I searched for the share of As replaced by Sb at which the volume per atom of ZnAlAsSe (R3m) is 23.546 Å³, give or take 0.200 Å³, using r2SCAN+D3(BJ)-ATM in the unnamed plane-wave code. Only 0, 33.3, 66.7 and 100 % are available as settings for these runs.

The run at 66.7 % came first, with 24.717 Å³. The value was above the target, so I added a run at 33.3 % to see the direction. That gave 23.589 Å³. That was close enough, so the search ended after two runs.